### Which of the phosphorus-doped crystals that contain germanium came closest to the wanted maximum gap near the Fermi level

In this example we had 13 phosphorus-doped crystals that contain germanium and wanted to find one with a maximum gap near the Fermi level of 0.25 eV, within 0.02 eV. We calculated the maximum gap near the Fermi level with LDA in CP2K, one candidate at a time.

For each candidate, the distance to the site's neighbours was available from earlier calculations, and we gathered these values into the table below.

```
candidate	crystal structure	defect	mean distance to neighbours (Å)
GeBiSbTe4	R3m	P-doped, cell of 28 atoms	2.7151
GeBi2Te4	R-3m	P-doped, cell of 28 atoms	2.7225
Si2GeSn	R3m	P-doped, cell of 28 atoms	2.4866
Si2GeC3	P3m1	P-doped, cell of 24 atoms	1.8806
SiGe3	R3m	P-doped, cell of 28 atoms	2.3517
Si3Ge7	R3m	P-doped, cell of 30 atoms	2.3727
Si7Ge	Pmm2	P-doped, cell of 32 atoms	2.3163
GeO2	P4_2/mnm	P-doped, cell of 48 atoms	1.7470
Si3Ge2	R-3m	P-doped, cell of 30 atoms	2.3744
Si2GeC	I-42d	P-doped, cell of 32 atoms	2.3078
Si7Ge3	Cm	P-doped, cell of 30 atoms	2.3239
GeBi2Sb2Te7	P-3m1	P-doped, cell of 36 atoms	2.7813
Si3Ge	P2/m	P-doped, cell of 32 atoms	2.3424
```

Among phosphorus-doped crystals that contain germanium, a larger distance to the site's neighbours had mostly gone together with a smaller maximum gap near the Fermi level in earlier results. This pattern helped us decide which candidate to try.

We began with P-doped SiGe3 and obtained a maximum gap near the Fermi level of 0.37 eV. We were above the target. Following the rule of thumb, we tried P-doped Si3Ge2, whose distance to the site's neighbours of 2.3744 Å is larger. The result was 0.43 eV. The calculation for P-doped Si3Ge2 moved away from the target. This went against the rule of thumb, so the distance to the site's neighbours did not tell the whole story. The search continued. We were above the target. Following the rule of thumb, we tried P-doped Si2GeSn, whose distance to the site's neighbours of 2.4866 Å is larger. The result was 0.30 eV. Since the value was too high, the next candidate needed a larger distance to the site's neighbours. We took P-doped GeBiSbTe4 (2.7151 Å), which gave 0.31 eV. Against the rule of thumb, P-doped GeBiSbTe4 took us further from the target. This showed that the distance to the site's neighbours alone did not decide the result, and the search went on. Since the value was too high, the next candidate needed a larger distance to the site's neighbours. We took P-doped GeBi2Sb2Te7 (2.7813 Å), which gave 0.23 eV. Since this matched the target of 0.25 eV closely enough, we had found the crystal we wanted.